In this part we want to find the biaxial strain in the (001) plane at which the volume per atom of Si2SnO6 (C2) reaches 14.262 Å³, within 0.040 Å³. To answer this we ran calculations with PET-MAD-S 1.6 in UPET. The runs were limited to -1.6, -0.8, 0, +0.8 and +1.6 %, so no other settings were available to us.

At -0.8 %, the result is 14.069 Å³. Since stretching a crystal usually gives it more volume and our value was too low, it made sense to try 0 % next. That run gave 14.266 Å³. That lies within the tolerance of the target, so no more runs are needed. An interpolation between the runs puts the exact value of 14.262 Å³ at about -0.016 %.